# Finding the biaxial strain in the (001) plane at which CaClF (P4/nmm) reaches a chosen strain normal to the plane

The aim is a strain normal to the plane of −3.14 % for CaClF (P4/nmm), within 0.40 %, by changing the biaxial strain in the (001) plane. Each setting was calculated with optB88-vdW, using SIESTA. Keep in mind that we can only run the calculations at -3, -1.5, +1.5 and +3 %, so the answer has to be one of those settings.

I started at +1.5 %, which gives −1.70 %. The current result is too high, and a crystal that is stretched in a plane usually gets thinner across it. Putting those two together, the next setting to try was +3 %. It gave −3.34 %. That is close enough to −3.14 %, so no further runs were needed. By interpolation between the runs, the setting for exactly −3.14 % is about +2.82 %.